Target for HfMo2N3 (C2/m): a transverse strain of -0.29 %, within 0.04 %. I vary the strain along [010] under uniaxial stress and calculate each setting with PBE in Quantum ESPRESSO. I can only run the calculations at -1.6, -0.8, +0.8 and +1.6 %.

At -0.8 % the first run gives 0.20 %. A crystal that is stretched in one direction usually shrinks across it. With the current value too high, that points me to +0.8 %, and the run there gives -0.19 %. That moved the right way but not far enough, so I go further, to +1.6 %. It gives -0.37 %. I end the search without a match. -0.29 % lies between the results for +0.8 % and +1.6 %, which are neighbours, yet both miss by more than the tolerance. +1.6 % comes nearest with -0.37 %. Interpolating linearly between them, I would expect -0.29 % at about +1.24 %.